The pressure is varied until the volume per atom of ZnO (zinc blende) equals 11.512 Å³ to within 0.030 Å³. Each run is a calculation with PET-MAD-S 1.6+D3(BJ) in UPET. The set of admissible settings is restricted to 0, 2, 4 and 8 GPa.

At 0 GPa, the starting point, the calculation returns 11.671 Å³. The present value is too high. As pressure lowers the volume per atom, the appropriate next setting is 2 GPa. The calculation at this setting gives 11.521 Å³. This result is within the tolerance, and the search ends after two runs.